### Finding a crystal with a given volume per atom among crystals of space group Cmmm

In this exercise, we search 8 crystals of space group Cmmm for one with a volume per atom of 13.10 Å³, to within 0.40 Å³. Each candidate is calculated separately with PBEsol in Quantum ESPRESSO.

Before starting, here is the mean atomic mass of every candidate:

| candidate | mean atomic mass (u) |
|---|---|
| Sc2GaInN4 | 41.3 |
| FeCuCl4 | 43.5 |
| Nb2O5 | 38.0 |
| VMo | 73.4 |
| MnCrO4 | 28.5 |
| AgIr3 | 171.1 |
| HfNb3Se8 | 90.7 |
| Mn2FeNi9 | 57.8 |

Among crystals of space group Cmmm, earlier results show the volume per atom mostly rising with the mean atomic mass: a higher mean atomic mass usually means a larger volume per atom. This guides the search.

We start with MnCrO4. Its volume per atom is 9.17 Å³. Too low. Next is VMo, whose mean atomic mass is higher, at 73.4 u. Its result is 14.07 Å³. A linear estimate gives a mean atomic mass of about 64.5 u for the target. The nearest remaining candidate is Mn2FeNi9 (57.8 u), which gives 10.74 Å³. This is where the search stops without a match. Going by the results so far and the rule we used to pick candidates, the crystal we want should have a mean atomic mass between 57.8 u and 73.4 u. None of the untried candidates falls in that window. The closest we got was VMo, with 14.07 Å³.